To find the biaxial strain in the (100) plane that gives TaPb2BiO6 (C2/m) a band gap of 2.74 eV within 0.01 eV, I ran HSE06@PBE calculations in GPAW 26.7.0. The geometries come from a prior relaxation with PBEsol. Settings other than -3, -2, -1 and 0 % cannot be run.

I started at 0 %, which gives 2.66 eV. With the first run at the limit of the range giving a value that was too low, every remaining setting lies on one side of it. Next in line was -2 %, which gave 2.71 eV. A straight line through the last two runs reaches the target at about -3.2 %. The nearest available setting is -3 %, which gives 2.76 eV. There is no setting that meets 2.74 eV within the tolerance. The results for the neighbouring settings -3 % and -2 % lie on either side of it, and neither is close enough. -3 % is the closer one, at 2.76 eV. Joining the two results with a straight line gives about -2.6 % for the target.